For CoRuSiGe (P4mm), the biaxial strain in the (110) plane is sought at which the mean nearest-neighbour distance comes to 2.31 Å (within 0.01 Å). The runs use r2SCAN in VASP. The accessible settings are limited to -3, -2, -1 and 0 %.

The first run, at 0 %, gives 2.37 Å. So far the value is too high, and stretching a crystal usually moves its atoms apart. Hence the next run uses -2 %. Result: 2.33 Å. The last two runs give a linear estimate of about -3.0 %. At -3 %, the nearest available setting, the result is 2.31 Å. At -3 % the value is 2.31 Å, which meets the target of 2.31 Å. The search took three runs.